Search for a target minimum direct gap among crystals of space group C2

Which of 15 crystals of space group C2 has a minimum direct gap of 4.0 eV, within 0.2 eV? To answer this, the minimum direct gap is calculated for one candidate at a time with HSE06@PBE in GPAW 26.7.0. The calculations start from structures previously relaxed with PBE. For all candidates, the mean atomic mass is known already, as listed here.

\begin{tabular}{lr}
\hline
candidate & mean atomic mass (u) \\
\hline
SrZrAl6O12 & 26.64 \\
AlInHgSe2S2 & 80.64 \\
MgSi2SnO7 & 28.29 \\
Si2GeSn3N8 & 42.64 \\
Ga4P3F3 & 42.88 \\
Mg2Cd2P2BrCl & 56.34 \\
Hg4GeSnSe8 & 116.10 \\
GeO2 & 34.88 \\
Si3Pb2C5 & 55.87 \\
Ca2WMoO8 & 40.66 \\
PdPtF8 & 45.35 \\
SiSn2CO8 & 33.79 \\
Na2TaNbO6 & 41.58 \\
SnCO4 & 32.45 \\
Li2HfWO6 & 47.22 \\
\hline
\end{tabular}

For crystals of space group C2, earlier results indicate that the minimum direct gap is mostly smaller where the mean atomic mass is higher. This trend guides the choice. First in line is Ga4P3F3. Its calculated minimum direct gap is 1.5 eV. Too low a result leads to SrZrAl6O12, a candidate with a lower mean atomic mass (26.64 u). The calculation gives 5.4 eV. A linear estimate puts the target at a mean atomic mass of about 32.47 u. Of the remaining crystals, SnCO4 is nearest, at 32.45 u, and it yields 4.1 eV. Since its value falls within the tolerance, this crystal is the one sought.